**Adjusting biaxial strain in the (010) plane to reach a specified in-plane stress in Al2O3 (Pna2_1)**

For Al2O3 (Pna2_1), the biaxial strain in the (010) plane is varied until the in-plane stress comes to -4.827 GPa, within 0.900 GPa. The calculations use PBE in VASP. No settings other than -2.4, -1.2, +1.2 and +2.4 % can be run.

Run 1, at -2.4 %: -9.223 GPa.

The search moves to -1.2 %, because the value is too low and more stretching needs more tensile stress. At -1.2 % the result is -4.510 GPa. This matches the target within tolerance. Two runs in total.